# Biaxial strain in the (001) plane as a means to set the band gap of YNbSiGeS8 (I-4m2)

This section finds the biaxial strain in the (001) plane at which YNbSiGeS8 (I-4m2) has a band gap of 0.623 eV, within 0.009 eV. The runs use PBE in the unnamed code. The available runs are limited to -3, -2, -1 and 0 %.

At 0 %, the first run gives 0.498 eV.
The opening run used the extreme setting at one end. Its result was too low. So the search moves inward to -2 %. This gives 0.623 eV.
That is within the tolerance, so no further run is needed.